# Finding a crystal with a set volume per atom among crystals of space group I-42d

We have 14 crystals of space group I-42d and want one with a volume per atom of 12.31 Å³, allowing 0.70 Å³. Calculations with PET-OMat-S in UPET are made for one candidate at a time. The following table gives the mean atomic mass of all candidates, known before the search begins.

```
candidate,mean atomic mass (u)
ZnSnSb2,107
CuGeP2,50
MgGeAs2,62
LiPN2,16
Cd2SeS,84
ZnSiSb2,84
AlInP2,51
CuSnP2,61
MgCN2,16
CdGeP2,62
SiSe2,62
AlAuTe2,120
AlAgSe2,73
MgZnO2,30
```

Among crystals of space group I-42d, a higher mean atomic mass has mostly gone together with a larger volume per atom in earlier results, and this guides our choice.

First we calculate AlAuTe2 and find 30.89 Å³.

The result is above the target. We therefore try MgZnO2, with a lower mean atomic mass of 30 u, and obtain 12.31 Å³.

The search is finished, since this crystal comes close enough to 12.31 Å³. It took two runs.